Objective: an ionisation energy of 5.040 eV ± 0.030 eV for AlGa3SbAs3 (P3m1), reached by adjusting the thickness of a film with (11-20) faces. Method: PBE, run in VASP. Calculations are restricted to the settings 4.1, 6.2, 8.3 and 10.3 Å.

The first run, at 10.3 Å, gives 4.897 eV. Setting 8.3 Å was chosen next. The first run, at the end of the available range, had given a value below the target, which leaves only settings on one side. The run with 8.3 Å gives 5.052 eV. This agrees with the target within tolerance, which ends the search.